Find the biaxial strain in the (001) plane at which BaCoCuAs2 (I-4m2) has a mean nearest-neighbour distance of 2.597 Å, within 0.001 Å. The runs use PBE in VASP. Runs are possible only at -3, -2, -1 and 0 %.

Start at 0 %: the result is 2.610 Å. With the value too high and given that stretching a crystal usually moves its atoms apart, the search moves to -2 %. Result: 2.596 Å. This matches 2.597 Å within the tolerance, which ends the search.